The aim is the strain along [100] under uniaxial stress at which Ag12Sn3Sb (Pmm2) has a mean nearest-neighbour distance of 2.906 Å, within 0.003 Å. Runs with r2SCAN in VASP are used to find it. The available settings are limited to -4.5, -3, -1.5 and 0 %.

Starting at 0 % gives a value of 2.951 Å. So far the value was too high. The next setting, -3 %, lies on the side indicated by the fact that stretching a crystal usually moves its atoms apart. Its result was 2.908 Å. This is within the tolerance. The search ends after two runs.